### Searching crystals that contain selenium for a given maximum zone-centre phonon frequency without LO shift

The task is to pick, from 14 crystals that contain selenium, a crystal whose maximum zone-centre phonon frequency without LO shift is 338 cm⁻¹, within 8 cm⁻¹. The maximum zone-centre phonon frequency without LO shift is computed with PET-MAD-S 1.6 in UPET, one candidate after another. Here is the volume per atom for each candidate, taken from earlier calculations:

\begin{tabular}{lrr}
\hline
candidate & structure & volume per atom (Å³) \\
\hline
ZnPbSeS & R3m & 28.303 \\
Mg3Zn3Se2S4 & P3m1 & 22.231 \\
ZnSn5Se6 & R3 & 32.018 \\
TlCuSeS & Pmm2 & 23.883 \\
Cu3AsSe2S2 & Cmm2 & 19.652 \\
Hg4Te3Se & P-4m2 & 34.070 \\
Ca2TeSe & R3m & 39.552 \\
Zn2Pb3Te4Se & C2/m & 32.387 \\
HfW2SnSe8 & C2/m & 24.612 \\
MgCd7Se2S6 & P3m1 & 25.825 \\
GeSnTeSe & Pmm2 & 28.860 \\
Cd3HgTe3Se & R3m & 33.715 \\
Zn7Se3S4 & R3m & 20.904 \\
Cd2HgSeS2 & I-4m2 & 26.767 \\
\hline
\end{tabular}

To choose the next candidate, it helps that for crystals that contain selenium a larger volume per atom has mostly gone with a lower maximum zone-centre phonon frequency without LO shift in earlier results. I started with HfW2SnSe8, whose maximum zone-centre phonon frequency without LO shift comes out as 251 cm⁻¹. That is too low, so the next candidate should have a smaller volume per atom: Cu3AsSe2S2, with 19.652 Å³. It gives 344 cm⁻¹. So this is the one, and the search ends after two runs.